# Finding a crystal with a given density among crystals that contain hydrogen

Here the question is which of 16 crystals that contain hydrogen reaches a density of 2.158 g/cm³, give or take 0.100 g/cm³. The density is computed for one candidate at a time, with HSE06+D3 in VASP 6.6.1.

Each candidate is listed with its mean atomic mass, which is known beforehand.

| candidate | mean atomic mass (u) |
|---|---|
| H6SeC8 (P2_1) | 12 |
| TeH5C9ClO (P-1) | 17 |
| HC4IN (P-1) | 27 |
| H4SeCN2 (P2_12_12) | 15 |
| H2C4SN (P2_1/c) | 12 |
| H3C4S3N (P2_1/c) | 15 |
| H27C17S (P-1) | 6 |
| H15C14SO (P-1) | 7 |
| HgH6C2 (P2_1/c) | 26 |
| PH2SeC8F3 (P-1) | 18 |
| H4SeCN2 (P2_1/c) | 15 |
| H5C5N3O (P-1) | 9 |
| H6C8O (P2_1) | 8 |
| H5SeC9ClO (P-1) | 14 |
| PbH3F (Pnma) | 46 |
| HC2 (P2_1/c) | 8 |

We can use a trend from earlier results for crystals that contain hydrogen: those with a higher mean atomic mass mostly show a higher density.

We start with PbH3F, which gives 4.638 g/cm³. This is too high, so we move to a crystal with a lower mean atomic mass: TeH5C9ClO, with 17 u. It gives 2.277 g/cm³. Since the result is above the target, the next candidate should have a lower mean atomic mass. We choose H4SeCN2 (P2_12_12) (15 u), which gives 2.132 g/cm³. So H4SeCN2 (P2_12_12) is the crystal we were looking for, with a result of 2.132 g/cm³.